Finding the pressure that gives SrHfAl2O6 (P4/mmm) a chosen volume per atom

We want to know at which pressure the volume per atom of SrHfAl2O6 (P4/mmm) comes to 10.010 Å³, allowing a deviation of 0.010 Å³. Calculations with PBE in GPAW 26.7.0 give the answer. Calculations are available at 0, 1.5, 3 and 6 GPa and at no other settings.

We start at 0 GPa. This gives 10.306 Å³. We know that pressure lowers the volume per atom. With the current value too high, this points to 3 GPa as the next setting, which gives 10.153 Å³. A straight line through the last two runs reaches the target at about 5.8 GPa. The nearest available setting is 6 GPa, which gives 10.012 Å³. With this result close enough to 10.010 Å³, the search ends after three runs.